## Search over pressure for a target density in KCaZrTaO6 (F-43m)

The question for this part of the work was at what pressure the density of KCaZrTaO6 (F-43m) comes to 5.550 g/cm³, within 0.010 g/cm³. We answered it with r2SCAN calculations in VASP. The calculations could only be carried out at 0, 2, 4, 6 and 8 GPa, so the answer has to be read from these settings.

The first run, at 6 GPa, gave 5.723 g/cm³. Since pressure raises the density, and the value found so far was too high, the search shifted to 2 GPa, where the result was 5.611 g/cm³. The last two runs, joined by a straight line, point to about -0.2 GPa. At 0 GPa, the nearest setting we could use, the calculation gave 5.552 g/cm³. This lies within the tolerance, so the search ended here after three runs.

For reference, every run mentioned above is collected in the following table in the order it was carried out.

```json
[
  {"pressure (GPa)": 6, "density (g/cm³)": 5.723},
  {"pressure (GPa)": 2, "density (g/cm³)": 5.611},
  {"pressure (GPa)": 0, "density (g/cm³)": 5.552}
]
```